For RbIn6Ag4 (P-6m2), at which pressure does the lattice parameter c come to 4.6171 Å within 0.0100 Å? This is settled by PET-OMat-S calculations in UPET 0.3.1. For reference, the available settings are 0, 2, 4 and 8 GPa, and no others.

A first calculation at 0 GPa comes out at 4.7009 Å.

Current result too high. Physically, pressure usually shortens the lattice parameters. That points towards 2 GPa, which returns 4.6216 Å.

That is within the tolerance of the target, so the search stops here after two runs.